Goal: find the pressure at which the minimum optical phonon frequency of Co3Pt (Cu3Au type) reaches 155 cm⁻¹, within 1 cm⁻¹. We run EAM calculations in LAMMPS. The setup allows runs at 0, 5, 10, 15 and 20 GPa and at no other settings.

The run at 0 GPa gives 150 cm⁻¹. The value from the first run, at an end of the range, is too low. The search therefore continues on the remaining side with 5 GPa, and the result is 155 cm⁻¹. That lies close enough to 155 cm⁻¹, and the search ends after two runs.